# A target band gap among crystals that contain gallium

Which of 11 crystals that contain gallium reaches a band gap of 4.7 eV, within 0.2 eV? We answer this with GLLB-SC in GPAW, calculating one candidate at a time. We take the crystal structures from relaxations carried out with PBEsol. The mean atomic mass is available in advance for every candidate and appears in the table below.

| candidate | structure | mean atomic mass (u) |
|---|---|---|
| Ga4As3P | Pc | 66.83 |
| Al3GaO6 | Pm | 24.67 |
| Ga2O3 | R-3 | 37.49 |
| Ga2InSbP2 | I-4m2 | 73.00 |
| Ga3InAsP3 | Cm | 61.48 |
| Ga3AlN4 | P-43m | 36.52 |
| AlGa2InS6 | R3 | 47.36 |
| GaAgO2 | P6_3/mmc | 52.40 |
| AlGa6InN8 | P-42m | 42.01 |
| Sc2GaInO6 | R3 | 37.04 |
| CaGaSnH | P3m1 | 57.38 |

Earlier results for crystals that contain gallium show that those with a higher mean atomic mass mostly have a smaller band gap. This guides the choice among the candidates. The first candidate is AlGa6InN8, with a band gap of 2.8 eV. Too low, so we choose Al3GaO6, whose mean atomic mass is lower at 24.67 u. Its result is 6.0 eV. A linear estimate through the last two results gives a mean atomic mass of about 31.71 u for the target. Ga3AlN4, at 36.52 u, comes closest among those left and yields 3.8 eV. After three runs, the search stops with no crystal found. The results and the search rule place the mean atomic mass of the wanted crystal between 24.67 u and 36.52 u. No untried candidate lies in this interval. The nearest value comes from Ga3AlN4, with 3.8 eV.